# Search of crystals of space group P3m1 that contain sulfur by bulk modulus

Task: among 14 crystals of space group P3m1 that contain sulfur, find one with a bulk modulus of 68.45 GPa, within 1.00 GPa. Each candidate is calculated in turn with PET-OMAD-S in UPET.

The mean nearest-neighbour distance of every candidate is known from earlier calculations. Here they are.

| candidate | mean nearest-neighbour distance (Å) |
|---|---|
| LaYS3 | 2.775 |
| Cd3Hg3SeS5 | 2.541 |
| SnPbSeS | 2.898 |
| Mg2TeS | 2.533 |
| Zn2BeSeS2 | 2.230 |
| MgCd5Se3S3 | 2.534 |
| MgBeCdS3 | 2.284 |
| Cd2Hg2SeS3 | 2.547 |
| CdHg3Se2S2 | 2.564 |
| Cd2HgSeS2 | 2.546 |
| Zn2HgS3 | 2.349 |
| ZnCd2SeS2 | 2.442 |
| Cd2HgTeS2 | 2.573 |
| Cd6Te2SeS3 | 2.588 |

For crystals of space group P3m1 that contain sulfur, those with a larger mean nearest-neighbour distance mostly have a lower bulk modulus. This guides the choice.

The calculation for Zn2BeSeS2 comes first. It gives a bulk modulus of 75.27 GPa. That is too high. So a crystal with a larger mean nearest-neighbour distance is next: Zn2HgS3, with 2.349 Å. It gives 68.25 GPa. This crystal fits. The search stops here.